For Ba2HfTiO6 (P4mm), the question is what pressure gives an effective electron mass of 0.607 mₑ, within 0.005 mₑ. Runs at different settings were calculated in GPAW 26.7.0 with PBEsol. Only a fixed set of settings is available for the runs, namely 0, 5, 10 and 20 GPa.

Starting at 5 GPa, the calculated value is 0.594 mₑ. So far the value is too low, and one run cannot tell which way to go. The second run, at 10 GPa, gives 0.572 mₑ. A linear estimate from the last two runs gives about 2.0 GPa. The next run is therefore made at 0 GPa, the nearest available setting, and gives 0.621 mₑ. No setting gives a result within the tolerance. The settings 0 GPa and 5 GPa are next to each other, and the target of 0.607 mₑ falls between their results. Of the two, 5 GPa comes closest with 0.594 mₑ, and a linear interpolation places the target at roughly 2.6 GPa.

For reference, the runs described so far are summarised below in the order in which they were done.

| pressure (GPa) | electron mass (mₑ) |
|---|---|
| 5 | 0.594 |
| 10 | 0.572 |
| 0 | 0.621 |